Tuning the mean nearest-neighbour distance of TiMnO3 (R-3) by biaxial strain in the (0001) plane

At what biaxial strain in the (0001) plane does the mean nearest-neighbour distance of TiMnO3 (R-3) reach 1.9054 Å, within 0.0020 Å? Calculations with r2SCAN in VASP were used to find out. Bear in mind that we can only look at -4.5, -3, -1.5 and 0 %, since those are the settings for which runs can be done here.

At −4.5 %, the starting point, the result is 1.8951 Å. The value so far is too low. Since stretching a crystal usually moves its atoms apart, the next setting to try is −1.5 %, which gives 1.9156 Å. A straight-line estimate through the last two runs lands at about −3.0 %. Since −3 % is the nearest available setting, that was run next, giving 1.9052 Å. At −3 % the result is 1.9052 Å, close enough to 1.9054 Å. The search took three runs.

The following table gathers the runs described above, listed in the sequence in which they were made.

\begin{tabular}{lr}
\hline
strain (\%) & mean nearest-neighbour distance (Å) \\
\hline
-4.5 & 1.8951 \\
-1.5 & 1.9156 \\
-3 & 1.9052 \\
\hline
\end{tabular}